Finding the strain along [11-20] under uniaxial stress that gives MgH2O2 (P-3m1) a chosen uniaxial stress

For MgH2O2 (P-3m1), we want to find the strain along [11-20] under uniaxial stress at which the uniaxial stress comes to -1.6 GPa, within 0.2 GPa. We answer this with calculations using PET-OMat-S+D3(BJ) in UPET 0.3.1. It helps to know from the start that runs are possible only at -1, -0.5, +0.5 and +1 % and at no setting in between.

We begin at +0.5 %. This first run gives 0.7 GPa. The value so far is too high. We know that more stretching needs more tensile stress, so the next setting should lie on the side this points to. We try -1 %, which gives -1.6 GPa. This is within the tolerance, so we stop. In total the search needed two runs.